For InCoNi (P3m1), which biaxial strain in the (0001) plane gives a density of states near the Fermi level of 1.043 states/eV per atom, within 0.004 states/eV per atom? I find out by running PBE calculations in FLEUR MaX-R8.1. The crystal structures come from an earlier relaxation with PBEsol. You can choose among 0, +1, +2 and +3 %, since these are the settings at which runs can be done.

The first calculation is at 0 %. It gives 0.956 states/eV per atom.
Because the first setting was already the last one available in its direction, a value that is too low leaves me with one side to search. I pick +1 % and obtain 0.969 states/eV per atom.
The last step went the right way but not far enough, so I go further, to +2 %. This gives 0.998 states/eV per atom.
Drawing a straight line through the last two results, I expect the target near +3.6 %. I run the closest available setting, +3 %, and get 1.042 states/eV per atom.
The result lies within the tolerance, so I am done after four runs.